The question is at which strain along a shortest lattice vector under uniaxial stress the band gap of PdPtSe2S2 (single layer) comes to 2.089 eV, within 0.002 eV. The runs use HSE06@PBE in GPAW. Before these calculations, the structures had been relaxed with PBEsol. Only the settings 0, +0.75, +1.5 and +2.25 % can be computed.

The first run, at 0 %, gives 2.092 eV. The first run used a setting at one end of the range. Its value was too high. Only settings on one side remain. The next run uses +0.75 %. It gives 2.088 eV. This is within the tolerance. The search ends. Interpolation between the runs puts exactly 2.089 eV at about +0.563 %.